# Finding the pressure that gives Pt2SiGe (P4/mmm) the wanted lattice parameter c

The goal is a lattice parameter c of 6.81 Å, within 0.02 Å, for Pt2SiGe (P4/mmm). The setting to adjust is the pressure, and each run uses r2SCAN in VASP. Runs can only be set up at the following settings: 0, 2, 4 and 8 GPa.

At 0 GPa, the first run gives 7.16 Å. So far the result is too high, and it is known that pressure usually shortens the lattice parameters. The search therefore continues with 2 GPa and obtains 7.09 Å. Taking a straight line through the last two points, the target falls at about 10.0 GPa. Running at the nearest setting, 8 GPa, gives 6.80 Å. The target of 6.81 Å is now met within the tolerance, and the search is complete.

For reference, here are the runs just described, listed in the order in which they were done.

| pressure (GPa) | c (Å) |
|---|---|
| 0 | 7.16 |
| 2 | 7.09 |
| 8 | 6.80 |